Calculations with PBEsol in Quantum ESPRESSO 7.5 determine the pressure at which the volume per atom of MgVAsO6 (Cm) comes to 10.428 Å³, within 0.050 Å³. The available settings are limited to 0, 1.5, 3 and 4.5 GPa.

Starting at 0 GPa gives a value of 12.540 Å³. So far the value was too high. The next setting, 3 GPa, lies on the side indicated by the fact that pressure lowers the volume per atom. Its result was 10.527 Å³.

The change was in the right direction but too small. Going further, to 4.5 GPa, gives 10.409 Å³. The value is close enough to the target, so no further run is needed. The search took three runs. Exactly 10.428 Å³ would follow at about 4.26 GPa, by interpolation between the runs.